We seek the biaxial strain in the (001) plane that brings the band gap of TiZnCdSe4 (I-4) to 0.849 eV, within 0.010 eV, using PBEsol calculations in GPAW 26.7.0. The admissible settings are -3, -1.5, 0, +1.5 and +3 %, and no others.

At −1.5 %, the first run gives 0.691 eV. Below the target, with no direction known from a single run. Run 2, at 0 %: 0.767 eV.

The last two runs, joined by a straight line, put the target near +1.6 %. Run at +1.5 %, the closest available: 0.828 eV. Continuing in the same direction, to +3 %: 0.881 eV. The target 0.849 eV falls between the results for +1.5 % and +3 %, which are adjacent settings. Both miss the tolerance. Closest: +1.5 %, at 0.828 eV. A straight line between the two results crosses the target near +2.1 %.